Using PBEsol in VASP 6.6.1, candidates from 10 crystals of space group P4/nmm are calculated one after another until one has a formation energy of -3.37 eV/atom, within 0.10 eV/atom. Known mean atomic masses of the candidates:

| candidate | mean atomic mass (u) |
|---|---|
| LiAgSe | 64.6 |
| In2PF | 69.9 |
| SrMgSi | 46.7 |
| CsRbNaScF6 | 40.0 |
| CaCd3Ge | 90.0 |
| LiAgS | 49.0 |
| TiWN | 81.9 |
| SrMgF4 | 31.3 |
| CaGaN | 41.3 |
| Sb2PIO | 83.5 |

Earlier results show a pattern for crystals of space group P4/nmm. Those with a higher mean atomic mass mostly also have a higher formation energy, which guides the next pick.

The search starts with CaCd3Ge, which gives -0.20 eV/atom. Above the target. A lower mean atomic mass is tried with CsRbNaScF6 (40.0 u), which gives -3.34 eV/atom. The result for CsRbNaScF6, -3.34 eV/atom, is within tolerance. In all, two runs.